We want the strain along [001] under uniaxial stress at which ZrH2 (I4/mmm) has a volume per atom of 9.02 Å³, within 0.01 Å³. To find it, runs are made with r2SCAN in the unnamed code. Calculations can be run only at the following settings: -3.6, -2.4, -1.2 and 0 %.

The search starts at 0 %. The result there is 9.15 Å³.

As things stand the result is too high. We know that stretching a crystal usually gives it more volume, and this points towards -2.4 %. That setting gives 9.07 Å³.

A linear estimate from the last two runs puts the target at roughly -3.9 %. We therefore run at -3.6 %, the closest available setting, and obtain 9.02 Å³.

That is close enough to the target to count, and the search ends here.

For reference, the runs are gathered below in the sequence in which they were performed.

| strain (%) | volume per atom (Å³) |
|---|---|
| 0 | 9.15 |
| -2.4 | 9.07 |
| -3.6 | 9.02 |